**Finding the volume per atom at which GaN (rock salt) reaches a set band gap**

Goal: the volume per atom at which the band gap of GaN (rock salt) reaches 1.88 eV, within 0.02 eV. Calculations use HSE06 in VASP. The available settings are 9.318, 9.374, 9.528, 9.54, 9.735 and 10.124 Å³. No others can be run.

Run 1, at 10.124 Å³: 1.32 eV. An extreme setting was used for the first run. The value it gave was too low. The search can only move one way from there. 9.528 Å³ came next. It gave 1.80 eV. Drawing a straight line through the two latest runs points to about 9.429 Å³. So the next run is at 9.374 Å³, which gives 1.89 eV. The value is within the tolerance. The target was 1.88 eV. Runs made: three runs.